Selection of films with (10-10) faces that contain germanium by surface energy

For 10 films with (10-10) faces that contain germanium, the surface energy is not yet known. The crystal that reaches 1.652 J/m², within 0.050 J/m², is located by calculating the candidates successively with PBEsol in GPAW 26.7.0.

The mean nearest-neighbour distance of each candidate, known from earlier calculations, is listed in the table below.

| candidate | crystal structure | film | mean nearest-neighbour distance (Å) |
|---|---|---|---|
| SiGe5C6(10-10) | P31m | 14.3 Å | 1.74 |
| FeGe(10-10) | P6/mmm | 15.6 Å | 2.42 |
| GeSn(10-10) | NiAs type | 13.3 Å | 2.80 |
| LiTlGe(10-10) | P6_3mc | 7.8 Å | 2.66 |
| ScAuGe(10-10) | P6_3mc | 3.7 Å | 2.63 |
| WMoGe2(10-10) | P-3m1 | 10.9 Å | 2.51 |
| CaGe2(10-10) | P6_3mc | 6.9 Å | 2.70 |
| ScAgGe(10-10) | P-62m | 7.9 Å | 2.66 |
| Si2GeC(10-10) | P6_3mc | 11.8 Å | 2.02 |
| GeTe(10-10) | NiAs type | 11.0 Å | 2.87 |

The selection is guided by a trend found earlier for films with (10-10) faces that contain germanium: those with a larger mean nearest-neighbour distance tend to have a lower surface energy.

CaGe2(10-10) is calculated first and gives 0.910 J/m².

A smaller mean nearest-neighbour distance is called for, as the last value was too low. For FeGe(10-10), with a mean nearest-neighbour distance of 2.42 Å, the calculation gives 1.666 J/m².

Its value lies within the tolerance, and this crystal is accordingly the one that was sought. The search required two runs.